This search concerns In3SbAsP (Cm). We want its volume per atom to come to 31.107 Å³, within 0.040 Å³, by choosing the biaxial strain in the (001) plane. Each setting is calculated with PBE in GPAW. The runs are limited to 0, +0.75, +1.5 and +2.25 %.

We begin with 0 %. This gives 30.358 Å³. The last result was too low. The next step follows from the fact that stretching a crystal usually gives it more volume. We therefore try +0.75 %. The run gives 30.616 Å³. Draw a straight line through the last two results. It meets the target near +2.18 %. The closest setting we can use is +2.25 %, which gives 31.114 Å³. The tolerance is met. The search took three runs in total.